Target: a density of 3.81 g/cm³ (tolerance 0.01 g/cm³) for TiVO4 (I-4m2), adjusted through the biaxial strain in the (110) plane. Method: SevenNet-l3i5, SevenNet. Within this data set, the setting takes the values -2, -1, 0, +1 and +2 % only.

The initial calculation at 0 % yields 3.88 g/cm³.
It is known that stretching a crystal usually lowers its density. As the value so far is too high, the next run used +1 % and yielded 3.85 g/cm³.
A linear estimate based on the last two runs gives about +2.3 %. Of the available settings, +2 % is closest. It yields 3.82 g/cm³.
The deviation from the target of 3.81 g/cm³ is within the tolerance, and the search ends after three runs.